This section determines the pressure that brings the density of FeCoAgPb (F-43m) to 10.978 g/cm³ within 0.050 g/cm³. The calculations use PBE in VASP 6.6.1. Our calculations admit no settings other than 0, 3, 6 and 12 GPa.

We begin at 0 GPa and obtain 10.669 g/cm³. The value so far is too low. Since pressure raises the density, the next run moves to 3 GPa, which gives 10.998 g/cm³. After two runs, the setting 3 GPa yields 10.998 g/cm³ and so meets the target.